We looked for the strain along [110] under uniaxial stress at which InP (zinc blende) has a volume per atom of 25.188 Å³, to within 0.010 Å³, using Vashishta in LAMMPS. Only the settings -2.25, -1.5, -0.75 and 0 % were available for the runs.

The search began at 0 %. The result was 25.262 Å³.

Because stretching a crystal usually gives it more volume and the last result was too high, the next setting followed directly: −1.5 %. Its run gave 25.113 Å³.

A linear estimate from the last two runs gave about −0.74 %. At −0.75 %, the nearest available setting, the result was 25.189 Å³.

This was within the tolerance, so the search ended after three runs.